# Determination of the pressure that yields a prescribed change in volume per atom in Ni2Ge (P6_3/mmc)

At which pressure does the change in volume per atom of Ni2Ge (P6_3/mmc) come to −2.5 %, within 0.1 %? This is determined below with PBEsol in SIESTA. The settings considered here are restricted to 1.5, 3, 4.5 and 6 GPa.

Starting at 1.5 GPa, the calculation gives −0.7 %. The first calculation used the setting at one end of the range and gave a value above the target. The search was accordingly restricted to the remaining side, where 3 GPa yielded −1.3 %. A linear estimate from the last two runs places the target near 6.0 GPa. The closest setting available is 6 GPa, and it yields −2.5 %. The target is thus reached within the tolerance, and the search was completed after three runs.